### Setting the in-plane stress of CoSO4 (Cmcm): a search over biaxial strain in the (100) plane

Search over biaxial strain in the (100) plane for CoSO4 (Cmcm). Goal: in-plane stress 1.15 GPa ± 0.20 GPa. Each run uses PBE in Quantum ESPRESSO. Runs are available only at -2.4, -1.2, +1.2 and +2.4 %.

The search begins at -2.4 %, with a result of -2.70 GPa. The value is too low. Since more stretching needs more tensile stress, the next setting is -1.2 %, which gives -1.36 GPa. The last two runs, joined by a straight line, put the target near +1.0 %. The run at +1.2 %, the closest setting available, gives 1.10 GPa. This meets the target of 1.15 GPa within tolerance, so no further runs are needed.

The table gives every run in chronological order.

| strain (%) | in-plane stress (GPa) |
|---|---|
| -2.4 | -2.70 |
| -1.2 | -1.36 |
| 1.2 | 1.10 |